This section searches 12 crystals that contain germanium for an effective electron mass of 0.66 mₑ, within 0.02 mₑ. Each candidate is calculated in turn with LDA in GPAW. Atomic positions and cells were relaxed beforehand with PBE. For each candidate, the minimum direct gap is already known from previous calculations. The table collects these values.

```
candidate         minimum direct gap (eV)
MgZnGe2O4 (Pm)                       2.33
GeO2 (P6_322)                        3.14
Zr2GeO6 (C2)                         4.43
GaAuGeSe4 (I-4)                      0.42
GeSnO4 (P-42_1m)                     0.54
Hf2GeO6 (C222)                       4.31
HfSiGeN4 (Pm)                        1.95
Y2SiGeO7 (Cm)                        4.23
Si4GeC5 (P3m1)                       3.03
SiGeO4 (P2_1)                        3.87
Hf2GeO6 (C2)                         4.27
ZrGeO4 (P-4m2)                       0.80
```

For crystals that contain germanium, earlier results link minimum direct gap and effective electron mass. A higher value of one mostly comes with a higher value of the other. The choice of candidates follows this.

The first run is for GaAuGeSe4. It gives 0.07 mₑ. The target is higher than this. A larger minimum direct gap is needed. Y2SiGeO7, with 4.23 eV, yields 0.47 mₑ. This result is too low. A crystal with a larger minimum direct gap is therefore next. This is Zr2GeO6, with a minimum direct gap of 4.43 eV. It gives 0.67 mₑ. The result matches the target of 0.66 mₑ within the tolerance. The search ends with this crystal.